Among 8 crystals of three elements, we search for one with a volume per atom of 21.7 Å³ within 0.5 Å³. Candidates are computed one by one using MN15 in VASP 6.6.1. Each candidate's mean atomic mass, available beforehand, is tabulated below.

| candidate | mean atomic mass (u) |
|---|---|
| AgBiSe2 (R3m) | 118.70 |
| ZrTeO (P4/nmm) | 78.27 |
| ZrSO (P4/nmm) | 46.43 |
| Ga3As2P (I-4m2) | 65.00 |
| In3As2P (I-4m2) | 87.55 |
| InAgSe2 (I-42d) | 95.16 |
| Al3As2P (I-4m2) | 43.63 |
| ZrSeO (P4/nmm) | 62.06 |

Guided by earlier results for crystals of three elements, in which a higher mean atomic mass mostly accompanies a larger volume per atom, the search picks candidates accordingly.

We begin with AgBiSe2, obtaining 29.0 Å³.

A lower mean atomic mass is needed, and In3As2P (87.55 u) is calculated next, returning 26.8 Å³.

Next is Ga3As2P, whose mean atomic mass of 65.00 u is lower. Its result is 21.6 Å³.

With this, the crystal sought is found after three runs.